At what biaxial strain in the (0001) plane does the maximum zone-centre phonon frequency without LO shift of HfS2 (CdI2 type) reach 317.5 cm⁻¹, to within 2.0 cm⁻¹? This is answered with a series of PBE+D3(BJ) calculations in GPAW 26.7.0. Only the settings -3, -1.5, 0, +1.5 and +3 % are available for runs in this workflow.

The search begins with a run at 0 %. The result is 333.9 cm⁻¹. Since the value is too high and one run gives no sense of direction, +1.5 % is tried next. The result is 325.8 cm⁻¹. Drawing a straight line through the two most recent points suggests about +3.0 %. The closest setting that can be used is +3 %, yielding 318.0 cm⁻¹. This lies within the tolerance, so the search ends.